**Matching a wanted Fermi velocity among crystals that contain lutetium**

Using r2SCAN in the unnamed code, we calculate the Fermi velocity of 15 crystals that contain lutetium one by one until one reaches 3.82 ×10⁵ m/s within 0.20 ×10⁵ m/s. For each candidate, the volume per atom from earlier calculations is listed below.

```
candidate   structure  volume per atom (Å³)
LuPd3      Cu3Au type                 16.60
SmLuIn2       Heusler                 27.08
LuB2           P6/mmm                 11.11
LuYCu2        Heusler                 19.91
LuGa3      Cu3Au type                 18.06
LuPt3      Cu3Au type                 16.64
LiLu        CsCl type                 23.81
LuZrN2           R-3m                 12.54
LuMg3      Cu3Au type                 24.20
LuYIn2        Heusler                 25.59
LuS         rock salt                 19.25
GdLuIn2       Heusler                 25.94
LuIn3      Cu3Au type                 23.73
LuTe          WC type                 27.64
LuAg        CsCl type                 22.13
```

Among crystals that contain lutetium, a larger volume per atom has mostly gone with a lower Fermi velocity in earlier results, and the choice follows this.

Run 1, LuIn3: 8.31 ×10⁵ m/s. The result is above the target, so the next candidate has a larger volume per atom. LuTe, at 27.64 Å³, gives 3.85 ×10⁵ m/s. This is the crystal that was looked for, and the search ends.